## Selecting by minimum direct gap from a set of crystals that contain selenium

Problem: among 13 crystals that contain selenium, find one with a minimum direct gap within 0.030 eV of 0.936 eV. Method: PBE, in CP2K, calculating one candidate after another. The structures were not relaxed with the same method: that step was done earlier with r2SCAN. The mean atomic mass is already known for every candidate, as listed below.

| candidate | structure | mean atomic mass (u) |
|---|---|---|
| Zr3HfSe8 | Amm2 | 90.33 |
| Ge4SnTe4Se | Cm | 99.86 |
| Mg2Cd4Se3S3 | P3m1 | 69.28 |
| Zn2CdSn3Se3S3 | P31m | 77.70 |
| HfSiSe4 | I4_1/amd | 87.08 |
| Cd4Pb2Se3S3 | P3m1 | 99.76 |
| ZnCdSe2 | P3m1 | 83.93 |
| Cd4Te2SeS | Pm | 101.98 |
| PtSnSeS3 | Ima2 | 81.49 |
| Ge2SnTe2Se | P3m1 | 99.69 |
| AlGaIn6Se8 | Amm2 | 88.59 |
| Mg3Zn2Cd3Se8 | Pm | 73.29 |
| Sc4TeSeO4 | Cmmm | 45.04 |

For crystals that contain selenium, earlier results suggest that the minimum direct gap tends to be smaller when the mean atomic mass is higher. We let this guide the search. Starting with AlGaIn6Se8, we find a minimum direct gap of 0.440 eV. We are below the target, so we move to Mg2Cd4Se3S3, with a lower mean atomic mass of 69.28 u. Its result is 1.065 eV. From a straight line through the last two results we estimate a mean atomic mass of 73.27 u. The nearest candidate left is Mg3Zn2Cd3Se8, with 73.29 u, giving 1.203 eV. The value for Mg3Zn2Cd3Se8 is further from the target than before. This shows that the mean atomic mass alone does not fix the result, and the search continues. We are above the target, so we move to HfSiSe4, with a higher mean atomic mass of 87.08 u. Its result is 0.798 eV. Drawing a straight line through the last two points, we expect the target near a mean atomic mass of 82.38 u. The closest remaining candidate is PtSnSeS3, at 81.49 u, which yields 0.750 eV. Contrary to the rule of thumb, PtSnSeS3 takes us further from the target. Other factors besides the mean atomic mass must play a role, and we carry on. Since the value is too low, we look for a lower mean atomic mass. Zn2CdSn3Se3S3, at 77.70 u, gives 0.949 eV. This is the crystal we were looking for, so the search ends after six runs.